The aim is a strain normal to the plane of 0.909 % for Mg (hcp), within 0.200 %, and the setting to vary is the biaxial strain in the (0001) plane. Each run is an MEAM calculation in LAMMPS 22 Jul 2025. For this question I work with the settings -3, -1.5, +1.5 and +3 % only, because those are the ones at which a run can be done.

Starting at +1.5 %, I find −0.922 %. The value so far is too low. Since a crystal that is stretched in a plane usually gets thinner across it, I move to −1.5 %, which gives 0.905 %. This is near enough to 0.909 %, and the search is finished.